ReMoTeSe3 (P3m1): density against pressure

At what pressure does the density of ReMoTeSe3 (P3m1) reach 8.524 g/cm³, within 0.050 g/cm³? To be settled by rev-vdW-DF2 calculations in VASP. Possible settings for the runs: 0, 1.5, 3 and 6 GPa only.

The first calculation, at 0 GPa, comes out at 8.207 g/cm³.

As the value is too low and pressure raises the density, the search moves to 3 GPa. This gives 8.752 g/cm³.

A straight line through the last two runs reaches the target at about 1.7 GPa. Nearest available setting is 1.5 GPa, which gives 8.523 g/cm³.

Inside the tolerance, so search finished. Total: three runs.